At which share of Te replaced by Se does the formation energy of ZnCd3Te4 (P-43m) come to -0.5780 eV/atom, within 0.0090 eV/atom? To answer this, PBE calculations are run in VASP at several settings. The set of settings for which runs can be carried out is fixed to 0, 25, 50, 75 and 100 %.

The first run, at 100 %, gives -0.6350 eV/atom. Because the first run was made at an extreme setting and came out too low, every remaining choice lies on one side of it. The workflow therefore moves to 50 %, and this run returns -0.5292 eV/atom. A straight line through the last two runs reaches the target at about 73 %. The nearest available setting is 75 %, which gives -0.5780 eV/atom. That is close enough to the target of -0.5780 eV/atom, and the search stops after three runs.